# Selection from films that contain silicon for a given ionisation energy

Which of 13 films that contain silicon has an ionisation energy of 4.83 eV, within 0.04 eV? Ionisation energy is calculated one candidate at a time with PBE in SIESTA. All structures had been relaxed with PBEsol before these calculations.

Earlier calculations give the band gap of each candidate:

| candidate | crystal structure | film | band gap (eV) |
|---|---|---|---|
| MgSiN2(100) | Pna2_1 | 5.3 Å | 2.51 |
| SiSn(001) | Pmma | 12.1 Å, H-capped | 0.35 |
| CdSiTeC(11-20) | P3m1 | 7.7 Å | 0.46 |
| ZrSiC2(10-10) | P6_3mc | 5.7 Å | 0.22 |
| Si3GeSn2(100) | Imm2 | 8.2 Å, H-capped | 0.94 |
| Mg2SiSnN4(100) | I-4 | 11.8 Å | 0.22 |
| Si3Ge(11-20) | R3m | 5.8 Å, H-capped | 1.51 |
| NaSi2(001) | P4_132 | 6.4 Å | 0.22 |
| SiO2(0001) | P3_221 | 5.5 Å | 3.56 |
| Si3Ge2(110) | C2/m | 7.7 Å, H-capped | 1.55 |
| SiC(10-10) | wurtzite | 13.3 Å, H-capped | 2.62 |
| TiSiC2(11-20) | R3m | 9.5 Å | 0.76 |
| SnGeSiC(11-20) | R3m | 3.7 Å | 0.84 |

For films that contain silicon, earlier results link a larger band gap mostly to a higher ionisation energy, which guides the next choice.

TiSiC2(11-20) first: 3.93 eV. The value lies below the target, and a candidate with a larger band gap is taken: Si3Ge2(110) (1.55 eV), which gives 4.80 eV. This is the crystal sought, found after two runs.